Strain along [010] under uniaxial stress and the uniaxial stress of K3TaNb2O9 (Cmmm)

Sought here is the strain along [010] under uniaxial stress at which K3TaNb2O9 (Cmmm) attains a uniaxial stress of -2.670 GPa, within 0.300 GPa, as calculated with PET-OMat-S+D3(BJ) in UPET 0.3.1. Runs are restricted to -1, -0.5, +0.5 and +1 %, and no intermediate settings can be computed.

A first run at -0.5 % results in -1.289 GPa. Because more stretching needs more tensile stress, a value that is too high calls for a move toward -1 %. The run there gives -2.600 GPa. This lies within the tolerance, and the search ends here.